# Finding a target band gap among crystals of two elements

We search among 9 crystals of two elements for one with a band gap of 5.0 eV. A difference of 0.1 eV is allowed. Each candidate is calculated in turn with PBEsol+D3(BJ) in the unnamed code. The known values of the mean atomic mass are these:

| candidate | mean atomic mass (u) |
|---|---|
| Be3N2 (Ia-3) | 11.01 |
| In3Se (P4mm) | 105.86 |
| InN (zinc blende) | 64.41 |
| InSb3 (Fm-3m) | 120.03 |
| CoSb3 (skutterudite) | 106.05 |
| TeO2 (Pbca) | 53.20 |
| InSb3 (I4mm) | 120.03 |
| Li2O (antifluorite) | 9.96 |
| HgTe (P3_121) | 164.09 |

We choose the next candidate with a rule from earlier results. For crystals of two elements, the band gap is mostly smaller when the mean atomic mass is higher.

1. The first candidate is InSb3 (Fm-3m). Its band gap comes out as 0.0 eV.
2. Too low. We need a lower mean atomic mass, so we take Li2O (9.96 u). It gives 5.0 eV.

So this is the crystal we were looking for.